**Finding the biaxial strain in the (001) plane that gives ZrHf2GeO8 (P2/m) the wanted density**

Using VASP 6.6.1 with PBEsol, we search for the biaxial strain in the (001) plane at which the density of ZrHf2GeO8 (P2/m) comes to 7.672 g/cm³ within 0.006 g/cm³. Runs are only possible at the following settings: -1.5, -1, -0.5 and 0 %.

The first run, at -1.5 %, gives 7.750 g/cm³. It is well established that stretching a crystal usually lowers its density. With the current value too high, the sensible next choice is -1 %, and it yields 7.718 g/cm³.

A straight line through the last two runs reaches the target at about -0.28 %. The nearest available setting is -0.5 %, which gives 7.688 g/cm³. A linear estimate through the two most recent results points to about -0.23 %. At 0 %, the nearest setting available, we get 7.658 g/cm³. Settings -0.5 % and 0 % are neighbours, and the target of 7.672 g/cm³ lies between their results. Both are outside the tolerance, so the search ends here without success. Of the two, 0 % is closer, at 7.658 g/cm³. Joining the two results with a straight line suggests the target would be reached at about -0.23 %.

The following table brings together each of the runs described above, kept in their original order.

| strain (%) | density (g/cm³) |
|---|---|
| -1.5 | 7.750 |
| -1 | 7.718 |
| -0.5 | 7.688 |
| 0 | 7.658 |